# Crystals of space group Pmn2_1: selection of a candidate by formation energy

The task is to identify which of 11 crystals of space group Pmn2_1 has a formation energy of −0.4895 eV/atom, within 0.1000 eV/atom. The formation energy is calculated with PBEsol in VASP 6.6.1, one candidate at a time. The candidates and their mean nearest-neighbour distance, as known from earlier calculations, are given in the table below.

```
candidate   mean nearest-neighbour distance (Å)
AlInSe2                                  2.5037
NiCu2Sn                                  2.5630
Cd3WN4                                   2.0121
ZnBi2O6                                  2.0849
SiCN2                                    1.5326
Cu2AgSn                                  2.7005
TaNbO5                                   1.8845
HfWO5                                    1.8926
ZnNiAs2Te2                               2.3916
CrCoB2                                   1.9440
FeTeSe                                   2.4099
```

In earlier results for crystals of space group Pmn2_1, the crystals with a larger mean nearest-neighbour distance mostly also have a higher formation energy. The search makes use of this.

The first candidate is Cd3WN4, with a calculated formation energy of −0.0302 eV/atom. Since the result is too high, the search moves to a smaller mean nearest-neighbour distance. The candidate TaNbO5, whose mean nearest-neighbour distance is 1.8845 Å, gives −2.8299 eV/atom. A linear estimate from the last two results places the target near a mean nearest-neighbour distance of 1.9912 Å. The nearest remaining candidate is CrCoB2, with 1.9440 Å, which yields −0.4518 eV/atom. This result matches the target within the tolerance, so the crystal is the one being looked for. The search required three runs.